We searched 12 crystals of space group I-4m2 that contain antimony for one with a band gap of 0.32 eV (within 0.04 eV). Candidates were calculated one after another with WC in FLEUR. We did not relax the structures again. They had been relaxed earlier with PBEsol.

We used the known mean atomic mass of the candidates, listed here.

| candidate | mean atomic mass (u) |
|---|---|
| Al3SbP2 | 44.1 |
| In3SbAs2 | 102.7 |
| In3SbP2 | 88.0 |
| Ga2InSbAs2 | 87.6 |
| GeSb2Te2Se2 | 104.2 |
| AlGa2Sb2P | 73.5 |
| Al3SbAs2 | 58.8 |
| AlGa2Sb3 | 88.6 |
| Al2GaSb3 | 81.5 |
| AlGa2SbAs2 | 73.0 |
| AlGa2SbP2 | 58.4 |
| Ga3SbP2 | 65.5 |

Among crystals of space group I-4m2 that contain antimony, a higher mean atomic mass had mostly gone with a smaller band gap in earlier results, and we chose candidates accordingly.

1. The search began with Al3SbAs2. Its band gap was 1.09 eV.
2. Since the result was too high, we chose In3SbAs2, with a higher mean atomic mass (102.7 u). Its result was 0.00 eV.
3. A straight line through the last two results put the target at a mean atomic mass of about 89.8 u. The nearest remaining candidate was AlGa2Sb3 (88.6 u), which gave 0.32 eV.

This crystal met 0.32 eV, which ended the search after three runs.